Task: find the biaxial strain in the (001) plane at which In3Sb2As (Imm2) has a mean nearest-neighbour distance of 2.707 Å, within 0.001 Å. The runs use PBEsol in the unnamed plane-wave code. The choice of setting is limited to 0, +0.75, +1.5 and +2.25 %.

We begin at +2.25 % and get 2.719 Å.

The value so far is too high. We know that stretching a crystal usually moves its atoms apart. So the next setting is +0.75 %. It gives 2.707 Å. This is within the tolerance of the target value. We stop here after two runs.